Finding the strain along [100] under uniaxial stress at which AlB5P6 (Cm) reaches a chosen uniaxial stress

The task is to find the strain along [100] under uniaxial stress at which AlB5P6 (Cm) has a uniaxial stress of -3.855 GPa, allowing a deviation of 0.400 GPa. To do so, we perform calculations with GFN1-xTB in tblite 0.8.0. The available settings are limited to -1.6, -0.8, +0.8 and +1.6 %, and the answer must be sought among these.

The first run, at -0.8 %, gives -1.901 GPa.

The value so far is too high. We know that more stretching needs more tensile stress, so the next setting to try is -1.6 %. It gives -3.831 GPa. With this result the target is met within the tolerance. In total the search required two runs.